In this exercise, the density of states near the Fermi level of 12 crystals of space group P-4m2 that contain silicon is calculated one at a time with PBE in VASP until one comes within 0.03 states/eV per atom of 0.58 states/eV per atom. From earlier calculations, the volume per atom is already known for each candidate:

| candidate | volume per atom (Å³) |
|---|---|
| Hf2CoNi3Si4 | 13.58 |
| La2FeMoSi2 | 21.30 |
| TaSiC2 | 12.51 |
| Hf2CoPt3Si4 | 15.43 |
| Si7C | 17.61 |
| Si3C | 14.87 |
| SiGe2Pb | 27.05 |
| SiGe2Sn | 25.66 |
| HfSiGe2 | 25.26 |
| NbSiC2 | 12.48 |
| MoSiC2 | 11.87 |
| Co2PdPtSi2 | 13.86 |

Earlier results for crystals of space group P-4m2 that contain silicon show that those with a larger volume per atom mostly have a lower density of states near the Fermi level, and this guides the choice.

The first candidate is SiGe2Sn, with a density of states near the Fermi level of 0.03 states/eV per atom. With the value below the target, Hf2CoPt3Si4 is chosen for its smaller volume per atom of 15.43 Å³. It yields 0.55 states/eV per atom. That is within the tolerance, so this crystal is the answer, found after two runs.